# Finding the strain along [100] under uniaxial stress that gives SrHfO3 (Imma) a target maximum zone-centre phonon frequency without LO shift

This search asks at which strain along [100] under uniaxial stress the maximum zone-centre phonon frequency without LO shift of SrHfO3 (Imma) reaches 824.7 cm⁻¹, within 0.6 cm⁻¹. PBEsol calculations in VASP answer it. A run is possible at -1, -0.5, 0, +0.5 and +1 %, and at no setting in between or beyond.

Starting at 0 %, the calculation gives 820.2 cm⁻¹. That is too low, and one run does not show which way to go, so a second run follows at −1 %. It gives 826.1 cm⁻¹. Runs at −1 % and 0 % lie on either side of the target. The next run, at −0.5 % between them, returns 823.1 cm⁻¹. Between −1 % and −0.5 % the result passes the target of 824.7 cm⁻¹, but both values stay outside the tolerance and no further setting is available. The best result is 826.1 cm⁻¹, at −1 %. A straight line through the two results reaches the target at about −0.77 %.